Calculations with PET-MAD-S 1.6 in UPET are used to find which of 10 crystals of space group P3m1 that contain nitrogen has a Young's modulus of 98 GPa to within 10 GPa, treating one candidate at a time.

For each candidate, the formation energy has already been calculated. The values are as follows.

| candidate | formation energy (eV/atom) |
|---|---|
| Ga6SbAs3N2 | −0.109 |
| Ti2VCN2 | −1.495 |
| AlWCN | −0.331 |
| B2PN | −0.311 |
| AlGa2N3 | −0.996 |
| Al3P2N | −0.712 |
| Ga5In3As4N4 | −0.060 |
| HfNbCN | −1.254 |
| ScGa5N6 | −0.848 |
| Al6PN5 | −1.336 |

Earlier results for crystals of space group P3m1 that contain nitrogen show that those with a higher formation energy mostly have a lower Young's modulus. This guides the choice of candidates. The first calculation concerns AlWCN. Its Young's modulus comes out at 240 GPa. The result lies above the target. Moving to a higher formation energy, the next candidate is Ga5In3As4N4 (−0.060 eV/atom), which gives 93 GPa. The crystal thus meets the target of 98 GPa, and the search concludes.